For AlAs (zinc blende), we look for the share of As replaced by P at which the Debye temperature equals 543 K to within 8 K. Each run uses PET-MAD-S 1.6+D3(BJ) in UPET. Runs are possible only at 0, 25, 50, 75 and 100 %, so the answer is limited to these settings.

The first run, at 0 %, gives 383 K. Run one was made at the edge of the available settings. Its value was too low, which leaves settings on one side only. Setting 50 % comes next and gives 446 K. The value moved toward the target without reaching it. At 75 %, further on, the result is 489 K. The change was in the right direction but too small. The next run, at 100 %, yields 546 K. That meets the target of 543 K within the tolerance. The search ends after four runs.

Every run described above appears in the following table, in order of execution.

| share replaced (%) | elastic Debye temperature (K) |
|---|---|
| 0 | 383 |
| 50 | 446 |
| 75 | 489 |
| 100 | 546 |